The search covers 10 films that contain sulfur and looks for an ionisation energy of 5.96 eV ± 0.07 eV. Each candidate gets its own PBE calculation in the unnamed code.

Each candidate already has a calculated mean nearest-neighbour distance. The values are these:

```
candidate	crystal structure	film	mean nearest-neighbour distance (Å)
Hg5Te2S3(11-20)	R3m	8.8 Å	2.56
BeS(110)	zinc blende	8.6 Å	2.06
Pb4TeSeS2(11-20)	R3m	8.8 Å	2.83
Pb4SeS3(11-20)	R-3m	8.6 Å	2.77
Li2Nb2SO5(10-11)	–	9 Å, S at the surface	1.95
Zn3Cd3TeSe3S2(10-10)	P31m	6.3 Å	2.42
ZnHg2TeS2(100)	Imm2	6.4 Å	2.45
Ga2Ag2TeS3(110)	–	8 Å, Te at the surface	2.40
ZnS(10-10)	P6_3mc	6.7 Å	2.26
Mg6Te2SeS3(10-10)	P31m	6.4 Å	2.48
```

Earlier results for films that contain sulfur show a trend: as the mean nearest-neighbour distance grows, the ionisation energy mostly falls. This trend steers the choice of the next candidate.

1. The candidate Hg5Te2S3(11-20) goes first and gives 5.31 eV.
2. That is too low, so the next candidate has a smaller mean nearest-neighbour distance: ZnS(10-10), at 2.26 Å. It gives 5.95 eV.

The result matches the target of 5.96 eV within the tolerance. This is the crystal the search looks for.